Target: an electron affinity of 4.166 eV, within 0.070 eV, among 10 films that contain zinc. Calculations are PBEsol in GPAW, one candidate per run.

The band gap for every candidate is known from previous runs. Here they are:

| candidate | crystal structure | film | band gap (eV) |
|---|---|---|---|
| MgZnS2(11-20) | R3m | 3.9 Å | 3.15 |
| CdZnS2(11-20) | P3m1 | 5.9 Å | 2.26 |
| Mg5ZnO6(100) | – | 13 Å, Mg at the surface | 3.20 |
| ZnS(10-10) | P6_3mc | 4.4 Å | 0.75 |
| ZnGeP2(110) | I-42d | 7.7 Å | 0.60 |
| ZnHgSe2(11-20) | P3m1 | 8.3 Å | 1.27 |
| MgZn3O4(11-20) | P3m1 | 6.5 Å | 1.78 |
| Zn2Te3O8(001) | C2/c | 17.3 Å | 3.27 |
| BaZnAsF(100) | P4/nmm | 8.4 Å | 0.95 |
| Zn2TeS(11-20) | R3m | 4.0 Å | 2.64 |

I go by a trend among films that contain zinc: a larger band gap usually comes with a smaller electron affinity.

1. First run: ZnHgSe2(11-20), with an electron affinity of 4.387 eV.
2. Above target. Next candidate: CdZnS2(11-20), band gap 2.26 eV, which is larger. It gives 3.854 eV.
3. By a straight line through the last two points, the target lies at a band gap of about 1.68 eV. Of the candidates left, MgZn3O4(11-20) is closest with 1.78 eV. It gives 4.148 eV.

This is within tolerance, so the search ends here after three runs.